Using r2SCAN in GPAW, we calculate the effective electron mass of candidates from a set of 9 crystals of two elements, one at a time, until one lies within 0.020 mₑ of 0.351 mₑ. The crystal structures had been relaxed with PBE before these calculations.

Here are the band gaps of the candidates, all from earlier calculations.

```
candidate,structure,band gap (eV)
ZrO2,I4_1/amd,4.45
SnO2,I4_1/amd,1.94
HfO2,I4_1/amd,4.98
Rb2Se,antifluorite,2.16
TiO2,I4_1/amd,2.53
ZnSe,P6_3mc,1.74
CdTe,wurtzite,1.10
Rb2S,antifluorite,2.31
Si7Ge3,Cm,0.63
```

Within crystals of two elements, earlier results link the two properties. Crystals with a larger band gap mostly have a larger effective electron mass, and we pick the next candidate with this in mind.

First we calculate ZnSe and get 0.121 mₑ. Since the result is too low, the next candidate should have a larger band gap. We take TiO2 (2.53 eV) and get 0.648 mₑ. Drawing a straight line through the last two points, we expect the target near a band gap of 2.08 eV. We pick Rb2Se (2.16 eV), the nearest remaining, and get 0.333 mₑ. With this result, the crystal we were after has been found.